# Finding a crystal with a given density among crystals of two elements

To find which of 11 crystals of two elements reaches a density of 15.2 g/cm³ within 0.4 g/cm³, candidates are calculated in turn with PET-OMAD-S in UPET 0.3.1.

The mean atomic mass is already known for each candidate and is listed in the following table.

| candidate | structure | mean atomic mass (u) |
|---|---|---|
| Ba2Si | Pnma | 100.92 |
| InP | NiAs type | 72.90 |
| AuHg3 | Cu3Au type | 199.69 |
| Ge5Sn3 | Pm | 89.91 |
| LuPd3 | Cu3Au type | 123.56 |
| LaAs | zinc blende | 106.92 |
| As3P | R-3m | 63.93 |
| Al2Ga | C2/m | 41.23 |
| AlCu | NiAs type | 45.26 |
| HgS | rock salt | 116.33 |
| RhS2 | Pa-3 | 55.68 |

Among crystals of two elements, a higher mean atomic mass has mostly gone together with a higher density in earlier results, and the search uses this as a guide. We begin with HgS, for which the calculation gives 9.6 g/cm³. Since the last result is too low, AuHg3 is chosen next for its higher mean atomic mass of 199.69 u. The calculation gives 16.3 g/cm³. The value is above the target. The next candidate therefore has a lower mean atomic mass: LuPd3, at 123.56 u, gives 12.6 g/cm³. After three runs, the search ends without a match. The results so far, taken together with the rule that guided the search, indicate that the wanted crystal should have a mean atomic mass between 123.56 u and 199.69 u. None of the untried candidates falls in that range, however. The closest result was that of AuHg3, at 16.3 g/cm³.